Runs with PET-OMat-S in UPET 0.3.1 are made on 12 crystals of space group P4/nmm, one candidate at a time, to find one with a shear modulus of 23.78 GPa to within 3.00 GPa. Values of mean nearest-neighbour distance already calculated for the candidates:

| candidate | mean nearest-neighbour distance (Å) |
|---|---|
| NaEuInHg | 3.31 |
| CeMgBiSb | 3.14 |
| KMgBi | 3.26 |
| TaNbN | 2.21 |
| LaZn2AlAs | 2.70 |
| CaMnZn | 2.77 |
| KNaTe | 3.29 |
| CsLiCl2 | 2.71 |
| CaLiBi | 3.04 |
| Nb2NiWMo4 | 2.72 |
| Co2Sb | 2.53 |
| LiBeBi | 2.71 |

For crystals of space group P4/nmm, earlier data show a lower shear modulus mostly accompanying a larger mean nearest-neighbour distance. That trend informs which candidate comes next.

We begin with Co2Sb. Its shear modulus is calculated as 38.08 GPa. That is too high, so a crystal with a larger mean nearest-neighbour distance is next: Nb2NiWMo4, whose mean nearest-neighbour distance is 2.72 Å. It gives 75.09 GPa. The rule of thumb fails for Nb2NiWMo4, whose result is further off than before. So more than mean nearest-neighbour distance is at work here. Carrying on. Since that is too high, NaEuInHg is run next for its larger mean nearest-neighbour distance (3.31 Å). It gives 12.22 GPa. By a linear estimate the target sits at a mean nearest-neighbour distance of about 3.20 Å, so the next candidate is KMgBi, with 3.26 Å, the nearest of those left. Result: 11.88 GPa. Against expectation, KMgBi lands further from the target. Mean nearest-neighbour distance is evidently not the only factor, and the search continues. As the result is below the target, the next candidate should have a smaller mean nearest-neighbour distance. CaLiBi, at 3.04 Å, comes out at 23.02 GPa. This crystal is the one sought, and the search ends.